Calculations with GPAW at the r2SCAN level are used to find the pressure at which NaI (rock salt) has a minimum direct gap of 4.61 eV ± 0.01 eV. The data set contains runs at 0, 0.5, 1 and 1.5 GPa and at no other settings.

Starting value: 4.45 eV at 0 GPa. 1 GPa is run second. The first run used an extreme setting and gave too low a value, which leaves only settings on one side. The value for 1 GPa is 4.61 eV. That lies within the tolerance, so no further runs are made.